We looked for a density of 3.270 g/cm³, within 0.070 g/cm³, among 9 crystals that contain fluorine. One candidate at a time was calculated with revPBE+D3(BJ) in CP2K. The candidates and their known mean atomic mass are listed below.

```
candidate  structure  mean atomic mass (u)
Zn3CdF8         C2/m                  38.4
ZnF2            Pbcn                  34.5
AlGaF6           R-3                  26.3
AlF3            R-3c                  21.0
ZnF2          rutile                  34.5
MgF2            Imma                  20.8
GaF3            R-3c                  31.7
MgF2          rutile                  20.8
KSrCO3F        P-6m2                  29.4
```

Earlier results for crystals that contain fluorine show that those with a higher mean atomic mass mostly have a higher density. This trend guides the choice of candidates.

The first candidate was ZnF2 (Pbcn), with a density of 4.793 g/cm³.

Since the value was above the target, we chose a crystal with a lower mean atomic mass. The choice was AlGaF6, at 26.3 u, which gave 3.795 g/cm³.

Drawing a straight line through the last two results gives a mean atomic mass of about 22.0 u for the target. We chose AlF3, at 21.0 u, and obtained 3.159 g/cm³.

The search ended without a match. Given the results so far and the rule that guided the search, the wanted crystal should have a mean atomic mass between 21.0 u and 26.3 u. None of the untried candidates falls within this interval. The closest result was that of AlF3, at 3.159 g/cm³.